# Which of the gallium-doped crystals that contain oxygen has the desired maximum gap near the Fermi level?

One at a time, 11 gallium-doped crystals that contain oxygen are examined with LDA in VASP to find a crystal whose maximum gap near the Fermi level comes to 6.10 eV, within 0.20 eV. The following table gives the change in volume per atom for every candidate, taken from earlier calculations.

```
candidate   crystal structure                                                             defect  change in volume (%)
Ba3ZrHf2O9             P4/mmm                                         Ga-doped, cell of 30 atoms                -1.745
MgZn2CdO4                  Pm                                         Ga-doped, cell of 32 atoms                -1.592
SiO2                    I-42d  Ga-doped, +1% biaxial strain in the (001) plane, cell of 24 atoms                 3.053
InAgO2                   R-3m                                         Ga-doped, cell of 28 atoms                -2.872
SrTiO3       cubic perovskite                                         Ga-doped, cell of 40 atoms                 0.009
GeSn3O8                  Immm                                         Ga-doped, cell of 24 atoms                -1.732
Zn2GeSnO6                  R3                                         Ga-doped, cell of 40 atoms                 0.591
Si3GeO8                  C2/m                                         Ga-doped, cell of 36 atoms                 2.278
Mg3Zn2O5                 C2/m                                         Ga-doped, cell of 30 atoms                 1.838
MgO                  P4_2/mnm                                         Ga-doped, cell of 32 atoms                 0.965
Al2O3                    R-3c                                         Ga-doped, cell of 40 atoms                 0.815
```

Previous results for gallium-doped crystals that contain oxygen reveal that the change in volume per atom and the maximum gap near the Fermi level tend to rise together, those with a larger change in volume per atom mostly having a larger maximum gap near the Fermi level. This helps to narrow the search.

For Ga-doped Ba3ZrHf2O9, the first crystal examined, the result is 3.27 eV.

With the value below the target, Ga-doped Al2O3 is chosen for its larger change in volume per atom of 0.815 %. Its result is 5.97 eV.

Ga-doped Al2O3 meets the target with 5.97 eV, after two runs.